I am searching for the pressure that brings the band gap of MoS2 (R3m) to 0.644 eV, within 0.007 eV. Each run is an LDA calculation in Elk. All geometries come from an earlier relaxation with PBE+D3(BJ). For this, I am restricted to runs at 0, 0.5, 1 and 2 GPa.

I started at 0 GPa and got 0.685 eV. My starting point was already at the end of the range, and the result there was too high. That leaves only one direction to go, so the next run was 1 GPa, which gave 0.609 eV. The linear estimate from the last two runs is about 0.54 GPa. I used 0.5 GPa, the closest setting, and got 0.644 eV. This is within tolerance, so the search ends after three runs.